At which share of In replaced by Al does the mean nearest-neighbour distance of InAs (zinc blende) reach 2.5372 Å, within 0.0100 Å? Calculations with PW91 in GPAW can answer this. Runs were possible at a fixed set of settings only. These were 0, 25, 50, 75 and 100 %.

We start at 100 %. The result is 2.4805 Å.

With 75 %, the value is 2.5096 Å. This setting comes next because the first run, at one end of the range, gave a value that was too low. Only one side was left to try.

A straight line through the last two runs hits the target at about 51 %. The nearest available setting is 50 %. It gives 2.5379 Å.

The target is reached, and the search ends after three runs.

The following table gathers the runs described above, in the order they were done.

```
share replaced (%)  mean nearest-neighbour distance (Å)
100                                              2.4805
75                                               2.5096
50                                               2.5379
```